## Finding the share of Ga replaced by Al that gives Ga5Sb4As (Cm) a chosen volume per atom

At what share of Ga replaced by Al does the volume per atom of Ga5Sb4As (Cm) reach 27.61 Å³, to within 0.03 Å³? We answer this with calculations using PET-OMAD-S in UPET. Only the settings 0, 20, 60, 80 and 100 % are open to calculation, and no values in between can be tried.

The first run, at 100 %, gives 27.77 Å³.
An extreme setting was used first, and it produced a value above what we want. The search can only go one way from there. The next run, with 80 %, gives 27.73 Å³.
A linear estimate from the last two runs puts the target near 20 %. The nearest setting we can use is 20 %, and it gives 27.39 Å³.
Drawing a straight line through the last two results, we expect the target at roughly 59 %. We run at 60 %, the closest available setting, and obtain 27.60 Å³.
The search is finished, since this value is close enough to 27.61 Å³. It took four runs.

The following table summarizes each run described so far, keeping the order in which they were made.

```
share replaced (%)	volume per atom (Å³)
100	27.77
80	27.73
20	27.39
60	27.60
```